# Finding the biaxial strain in the (001) plane that gives AlGaIn2Sb4 (Cm) a target mean nearest-neighbour distance

The task is to find the biaxial strain in the (001) plane at which AlGaIn2Sb4 (Cm) has a mean nearest-neighbour distance of 2.7814 Å, within 0.0020 Å. Calculations with PBE in VASP 6.6.1 provide the answer. Only the settings 0, +1.5, +3 and +4.5 % are available for runs.

Run one uses +3 % and returns 2.7671 Å.

So far the result is too low. We know that stretching a crystal usually moves its atoms apart. This tells us which side to search, and the next run uses +4.5 %, which gives 2.7810 Å.

With this result the search is complete.